Finding a crystal with a given volume per atom among crystals of space group P4/mmm

Suppose we want a crystal with a volume per atom of 11.94 Å³, give or take 0.50 Å³, among 8 crystals of space group P4/mmm. We calculate the volume per atom of the candidates one by one with PBE, using VASP 6.6.1.

For each candidate we already know the mean atomic mass, as the following table shows.

| candidate | mean atomic mass (u) |
|---|---|
| BeSO | 19.02 |
| KRe3 | 149.43 |
| Zr2NbN3 | 52.90 |
| Rb4P | 74.57 |
| Al3Co2Ni | 42.92 |
| GaN | 41.87 |
| AuOs3 | 191.91 |
| TlAgS2 | 94.09 |

For crystals of space group P4/mmm, earlier results show that the mean atomic mass and the volume per atom mostly rise together, so that a higher mean atomic mass goes with a larger volume per atom. We used this trend to pick the next candidate.

1. Our first choice is TlAgS2, with a calculated volume per atom of 23.06 Å³.
2. That lies above the target, so we move to Zr2NbN3, which has a lower mean atomic mass of 52.90 u. The calculation gives 17.25 Å³.
3. That is too high. The next candidate should have a lower mean atomic mass, so we choose GaN, with 41.87 u, and obtain 10.32 Å³.
4. From a linear estimate based on the last two results, a mean atomic mass of about 44.45 u should reach the target. The best match left is Al3Co2Ni, at 42.92 u, which gives 11.80 Å³.

With this result the crystal meets the requirement, and the search stops.